Which of 11 crystals of four elements has an effective electron mass of 0.323 mₑ, within 0.020 mₑ? We calculate the effective electron mass one candidate at a time with r2SCAN in VASP.

For each candidate, the band gap is known from earlier calculations and appears below.

| candidate | band gap (eV) |
|---|---|
| Sc2Al3GaN6 (Amm2) | 2.088 |
| YHfNO2 (Pmma) | 1.304 |
| HfZn2SiO6 (P2_1/c) | 4.035 |
| Ba2SrWO6 (R-3) | 3.428 |
| YScAlN3 (P3m1) | 0.729 |
| Y2Sc5AlN8 (C222) | 0.585 |
| Cd5HgSe3S3 (P3m1) | 0.743 |
| Y3Sc2InN6 (P-3m1) | 0.883 |
| AgHgSbS3 (Cc) | 1.400 |
| MgZn2SnO4 (C2/m) | 1.121 |
| Zn2GaAgS4 (Ama2) | 0.829 |

We let earlier results for crystals of four elements guide the choice. In those, the ones with a larger band gap mostly have a larger effective electron mass.

For HfZn2SiO6, the first candidate, we obtain 0.361 mₑ.

With the result above the target, the next choice is Sc2Al3GaN6, which has a smaller band gap of 2.088 eV. Its result is 0.444 mₑ.

The result for Sc2Al3GaN6 moved away from the target, against the rule of thumb, so the band gap is not all that counts. The search goes on. Since the result is above the target, we pick a crystal with a smaller band gap, namely AgHgSbS3 (1.400 eV). It gives 0.778 mₑ.

The rule of thumb does not hold for AgHgSbS3, whose result moved away from the target. Other factors besides the band gap matter, so we carry on. We need to come down, so we try a smaller band gap: Y2Sc5AlN8 at 0.585 eV, which gives 0.260 mₑ.

A linear estimate from the last two results points to a band gap near 0.684 eV. Among those left, YScAlN3 is closest with 0.729 eV, and its result is 0.311 mₑ.

That matches the target of 0.323 mₑ, so this is the crystal we were looking for, found after five runs.